### Target volume per atom for Li5TaO5 (C2/m): search over the strain along [100] under uniaxial stress

For Li5TaO5 (C2/m), the strain along [100] under uniaxial stress is to be found at which the volume per atom comes to 9.746 Å³, with a tolerance of 0.010 Å³. The runs are done with rSCAN in VASP 6.6.1. Runs may be carried out at -1.6, -0.8, 0, +0.8 and +1.6 %, and at no other settings.

At +0.8 %, a value of 9.718 Å³ is found in the first run.

Because stretching a crystal usually gives it more volume, a value that is too low indicates on which side the next setting should lie. The setting +1.6 % was taken and yielded 9.771 Å³. No available setting gives a result within the tolerance. The target of 9.746 Å³ lies between the results for the neighbouring settings +0.8 % and +1.6 %, but neither result is close enough. The closest is +1.6 %, with 9.771 Å³. A straight line between the two results reaches 9.746 Å³ at about +1.22 %.